At what pressure does the band gap of MgHgTe2 (I-42d) come to 0.792 eV, to within 0.010 eV? I looked for it with LDA, run in GPAW 26.7.0. The geometries come from an earlier relaxation with r2SCAN. That is not the method behind the values here. Any run would have to use one of 0, 1, 2 and 3 GPa.

Starting at 0 GPa, I got 0.573 eV. Since the first run already used a setting at the end of the range, there was nowhere to go but back. Its value had been too low. I moved to 1 GPa. That run gives 0.651 eV. Drawing a straight line through the last two points puts the target near 2.8 GPa. The nearest setting I can use is 3 GPa. It gives 0.793 eV. This one is within the tolerance. The search is finished.

Below are all the runs I just described, in the order they were made.

<table>
<tr><th>pressure (GPa)</th><th>band gap (eV)</th></tr>
<tr><td>0</td><td>0.573</td></tr>
<tr><td>1</td><td>0.651</td></tr>
<tr><td>3</td><td>0.793</td></tr>
</table>